**Searching crystals of space group P-1 for a wanted volume per atom**

Question: which of 12 crystals of space group P-1 reaches a volume per atom of 33.2 Å³, to within 1.0 Å³? Candidates are run one after another with PBE in VASP. We already have the mean atomic mass for all candidates, as shown here:

```
candidate   mean atomic mass (u)
Nb                          92.9
HoAuF4                      73.0
As                          74.9
SnSe2                       92.2
Li2ZnO2                     22.3
Sr                          87.6
Nb2PdSe4                    86.9
NaLaMnMoO6                  40.9
PtICl                      119.1
MoH4                        20.0
Te                         127.6
CaYC2N2                     30.2
```

Since earlier results for crystals of space group P-1 show a higher mean atomic mass mostly going with a larger volume per atom, the search follows that pattern when choosing candidates. The first candidate is Nb, with a volume per atom of 18.0 Å³. The result is below the target, so the next candidate should have a higher mean atomic mass. Te, with 127.6 u, comes out at 33.2 Å³. That matches the target of 33.2 Å³, so the search ends here.